Goal: find which of 8 films with (11-20) faces that contain phosphorus has an ionisation energy of 5.366 eV, within 0.030 eV. Candidates are calculated one at a time with r2SCAN+D3(BJ)-ATM in the unnamed plane-wave code. The table lists the band gap of each candidate as obtained in earlier calculations.

| candidate | crystal structure | film | band gap (eV) |
|---|---|---|---|
| GaIn4P5(11-20) | R3m | 4.1 Å | 2.1 |
| InP(11-20) | wurtzite | 8.4 Å | 1.9 |
| ZnAlPS(11-20) | R3m | 9.6 Å | 2.1 |
| In4AsP3(11-20) | P3m1 | 10.5 Å | 1.5 |
| Ga2SbP(11-20) | R3m | 6.2 Å | 0.3 |
| AlGaInP3(11-20) | P3m1 | 4.0 Å | 2.3 |
| CsCd4P3(11-20) | R-3m | 6.5 Å | 0.4 |
| BP(11-20) | R-3m | 6.4 Å | 0.6 |

The choice is guided by earlier results for films with (11-20) faces that contain phosphorus: there, a larger band gap mostly means a higher ionisation energy.

1. GaIn4P5(11-20) comes first and gives 5.655 eV.
2. The result is above the target, so the next candidate has a smaller band gap. In4AsP3(11-20), at 1.5 eV, gives 5.430 eV.
3. Too high. We move to a smaller band gap and take BP(11-20) (0.6 eV), which gives 5.377 eV.

This crystal is therefore the one looked for. Search complete after three runs.